To find the biaxial strain in the (10-10) plane at which the minimum direct gap of MgZn2O3 (P6_3mc) comes to 1.343 eV within 0.010 eV, we ran PBE+D3 calculations in SIESTA 5.4.2. We did not relax the structures again. They had been relaxed earlier with PBE. Calculations could be set up at 0, +1, +2 and +3 % and at no other settings.

We started at 0 %, which gave 1.478 eV. After the first run at the end of the range gave too high a value, the only settings left were on one side of it. We ran +2 % next. The result was 1.348 eV. This was close enough to 1.343 eV, which ended the search after two runs.